Finding the biaxial strain in the (100) plane at which Li2CO3 (C2/c) reaches a target effective electron mass

At which biaxial strain in the (100) plane does the effective electron mass of Li2CO3 (C2/c) reach 2.07 mₑ, within 0.01 mₑ? This section answers the question with PBE+D4 calculations in CP2K. Calculations are available only at -2.25, -1.5, -0.75 and 0 %.

Beginning at -1.5 %, the calculation returns 2.04 mₑ. This is too low, and a single run does not show which direction raises it, so a second run is made at -2.25 %. It gives 2.00 mₑ. A linear estimate from the last two runs places the target near -0.94 %. The closest setting that can be used is -0.75 %, and it yields 2.08 mₑ. The target of 2.07 mₑ is met at -0.75 %, where the value is 2.08 mₑ. The search required three runs.